The aim is to find, among 11 crystals of space group P-4m2, a crystal whose band gap comes to 2.899 eV within 0.080 eV. The band gap of one candidate at a time is calculated with r2SCAN+D4 in VASP 6.6.1. The geometries come from an earlier relaxation with PBEsol and were kept as they were for the present calculations.

The known mean atomic masses of the candidates are given in the table that follows.

```
candidate  mean atomic mass (u)
In2SbN                     91.4
Hg4TeS3                   128.3
CuInS2                     60.6
In2AsN                     79.6
ZnBeTe2                    82.4
Ga2SbAs                    84.0
Be2SeS                     32.3
Bi2I2NCl                  120.2
La2I2NCl                   96.8
In2CuAgS4                  66.2
InAgS2                     71.7
```

The choice of candidates followed a trend seen in earlier results for crystals of space group P-4m2, where a higher mean atomic mass mostly comes with a smaller band gap. For InAgS2, the first crystal tried, the result is 0.598 eV. That result is too low, so the next candidate is a crystal with a lower mean atomic mass: Be2SeS, whose mean atomic mass is 32.3 u. It gives 2.915 eV. With this the search ended, since this crystal meets the target of 2.899 eV, after two runs in total.